The question for Si7Ge5 (P3m1) is at which strain along [1-100] under uniaxial stress its mean nearest-neighbour distance reaches 2.375 Å, within 0.001 Å. We are answering it with Tersoff calculations in LAMMPS. Only -2, -1, 0, +1 and +2 % are open to us as settings for the runs.

Starting from 0 %, we get 2.381 Å.

So far the result is too high. Since stretching a crystal usually moves its atoms apart, we moved to -2 % next, and that gave 2.370 Å.

A linear estimate from the last two runs points to about -1.1 %. The nearest available setting is -1 %, and it gives 2.375 Å.

This is close enough to the target of 2.375 Å, and we stop after three runs.